## Selection among crystals that contain indium by shear modulus

A crystal with a shear modulus of 37.27 GPa within 2.00 GPa is sought among 14 crystals that contain indium. The calculations, performed one candidate at a time, employ CHGNet 0.3.0 in the chgnet package.

The following table gives the mean nearest-neighbour distance of the candidates, taken from previous calculations.

| candidate | mean nearest-neighbour distance (Å) |
|---|---|
| InFe2BiO6 (R3) | 2.056 |
| MnIn2F4 (I4/mmm) | 2.209 |
| NbIn2SbO8 (P2) | 2.003 |
| InAlN2 (Pmn2_1) | 1.967 |
| InPt3 (Cu3Au type) | 2.864 |
| Mn2InBiO6 (R3) | 2.052 |
| LaIn3 (Cu3Au type) | 3.390 |
| AlIn3P4 (P-43m) | 2.458 |
| InAlN2 (P3m1) | 1.969 |
| YIn3 (Cu3Au type) | 3.289 |
| GdIn3 (Cu3Au type) | 3.305 |
| In6MoO12 (R-3) | 2.051 |
| K2NaInF6 (Fm-3m) | 2.315 |
| GaIn3N4 (R3m) | 2.097 |

Within crystals that contain indium, a larger mean nearest-neighbour distance has mostly been found together with a lower shear modulus in previous results, and this observation informs which candidate is examined next.

The search starts with InAlN2 (P3m1), which gives 56.47 GPa.

The value lies above the target. The next candidate, AlIn3P4, has a larger mean nearest-neighbour distance of 2.458 Å and gives 7.67 GPa.

A linear estimate from the two most recent results suggests a mean nearest-neighbour distance of approximately 2.161 Å. The nearest remaining candidate is MnIn2F4, with 2.209 Å, which yields 9.03 GPa.

This result is too low, so a crystal with a smaller mean nearest-neighbour distance is chosen next: NbIn2SbO8, with a mean nearest-neighbour distance of 2.003 Å. It gives 43.87 GPa.

Drawing a straight line through the last two points, the target corresponds to a mean nearest-neighbour distance near 2.042 Å. Of those left, In6MoO12 is closest at 2.051 Å, and its result is 38.45 GPa.

The target is reached by In6MoO12, which gives 38.45 GPa, after five runs in total.